# Finding the pressure that gives CsRbSn2Cl6 (P4/mmm) a chosen density

At which pressure does the density of CsRbSn2Cl6 (P4/mmm) reach 3.27 g/cm³, within 0.02 g/cm³? Calculations with SevenNet-0+D3(BJ) in SevenNet 0.13.0 answer this. Calculations are available only at the following settings: 0, 1, 2, 3 and 4 GPa.

At 2 GPa, the first calculation gives 3.52 g/cm³.

The value so far is too high. Since pressure raises the density, the next setting should lie on the side this indicates, so we try 1 GPa. It gives 3.40 g/cm³.

From a straight line through the two most recent results, the target lies at about -0.1 GPa. So the next run is at 0 GPa, the nearest available setting. It gives 3.27 g/cm³.

This lies close enough to the target, and we stop here.